We look for a crystal with a degree of spin polarisation near the Fermi level of 28 %, give or take 2 %, among 12 crystals of space group I4/mmm that contain oxygen. Each candidate is calculated in turn with PBE in VASP. Structural relaxation was done beforehand with PBEsol. For every candidate we already know the mean atomic mass, as listed below.

```
candidate    mean atomic mass (u)
La2CoO4                      57.2
Sr2IrS2O2                    66.2
Ba2Fe2S2OF2                  56.1
Ba2Co2S2OF2                  56.7
Sr2RhS2O2                    53.5
Na2CuO2                      28.3
MgFe2O3                      30.7
La2NiO4                      57.2
Ba2Mn3As2O2                  69.0
Sr2RuS2O2                    53.2
Sr2VO4                       41.5
Ba2Ni2S2OF2                  56.7
```

In crystals of space group I4/mmm that contain oxygen, as earlier results show, the degree of spin polarisation near the Fermi level mostly decreases as the mean atomic mass becomes higher. This served as our guide in the search. For Ba2Fe2S2OF2, the first candidate, the calculated degree of spin polarisation near the Fermi level is 32 %. Too high, so we move to a higher mean atomic mass. The candidate La2CoO4 has 57.2 u and gives 75 %. Here the result for La2CoO4 went against the trend in mean atomic mass, moving away from the target. We take this into account and continue. To bring the value down, we take Ba2Mn3As2O2, which has a higher mean atomic mass (69.0 u). This gives 29 %. This is within the tolerance of the target value, so this crystal is the one we wanted and no further candidates need to be checked.